Exercise: tuning the volume per atom of K2ReBr6 (Fm-3m) through the biaxial strain in the (111) plane

Exercise: find the biaxial strain in the (111) plane for which the volume per atom of K2ReBr6 (Fm-3m) equals 33.830 Å³ to within 0.090 Å³. We use MACE-MPA-0, as implemented in MACE 0.3.16. Runs are possible only at the settings -2, -1, 0, +1 and +2 %.

A first calculation at -2 % yields 33.319 Å³.

Physics helps here: stretching a crystal usually gives it more volume. The current value is too low. So we move to 0 %. Its result is 34.238 Å³.

From the last two points, a straight line predicts the target at roughly -0.9 %. We choose -1 %, which is closest. The result is 33.783 Å³.

The result agrees with the target 33.830 Å³ within the tolerance. We stop after three runs.